The aim is to find the pressure at which the minimum direct gap of SnPbB12 (P4/mmm) reaches 1.407 eV, to within 0.005 eV. This is answered with HSE06@PBE calculations in GPAW 26.7.0. Each structure had already been relaxed with PBE, and these calculations were performed on the resulting geometries. It should be borne in mind that the workflow permits runs at 0, 3, 6 and 12 GPa alone.

The first run, at 0 GPa, gives 1.351 eV. The first run was made at one end of the range of settings, and its value came out too low. Only settings on one side of it therefore remain, so 3 GPa was run next, giving 1.379 eV. Fitting a straight line to the last two results puts the target at roughly 6.0 GPa. The closest setting that can be used is 6 GPa, and it gives 1.406 eV. The target is reached to within tolerance, and the search ends.